We look for the biaxial strain in the (001) plane at which the density of Zr2NiPtSi4 (Cmc2_1) equals 7.24 g/cm³, allowing a tolerance of 0.01 g/cm³. The answer comes from calculations with PBEsol in VASP. The data set covers the settings 0, +0.75, +1.5 and +2.25 % and no others.

The first run, at +0.75 %, gives 7.30 g/cm³. The value so far is too high. Since stretching a crystal usually lowers its density, the next setting to try is +2.25 %, which gives 7.19 g/cm³.

A straight line through the last two runs reaches the target at about +1.57 %. The nearest available setting is +1.5 %, which gives 7.24 g/cm³. That result is close enough to the target of 7.24 g/cm³, and no further runs are needed.

All runs discussed so far are collected in the following table, in the order they were made.

| strain (%) | density (g/cm³) |
|---|---|
| 0.75 | 7.30 |
| 2.25 | 7.19 |
| 1.5 | 7.24 |